Screening crystals of space group P-3m1 that contain sulfur by elastic constant C13

We search 14 crystals of space group P-3m1 that contain sulfur for an elastic constant C13 of 35.52 GPa within 0.70 GPa, calculating each candidate separately with PET-OMat-S in UPET.

Earlier calculations give the formation energy of each candidate, listed below.

| candidate | formation energy (eV/atom) |
|---|---|
| Eu4HgSnS6 | −1.493 |
| CrCuS2 | −0.451 |
| Nb2BiAsS4 | −0.724 |
| La2TeS2 | −2.051 |
| Cd2SnS3 | −0.471 |
| Pb3SeS2 | −0.555 |
| BaPb2S3 | −1.049 |
| BaCa2S3 | −2.090 |
| SrAg2S2 | −0.897 |
| Ca3SeS2 | −2.108 |
| MgSn2Se2S | −0.672 |
| Bi2SbS3 | −0.048 |
| Nb2InAsS4 | −0.758 |
| Ba3SeS2 | −2.071 |

In earlier results, crystals of space group P-3m1 that contain sulfur whose formation energy is higher mostly show an elastic constant C13 that is higher. The choice of candidates relies on this.

For Nb2BiAsS4, the first candidate, the calculation yields 43.57 GPa. Since the value is too high, we move to a lower formation energy and calculate Eu4HgSnS6 (−1.493 eV/atom), which yields 33.59 GPa. Since the value is too low, we move to a higher formation energy and calculate BaPb2S3 (−1.049 eV/atom), which yields 35.50 GPa. With this result inside the tolerance, the search is complete.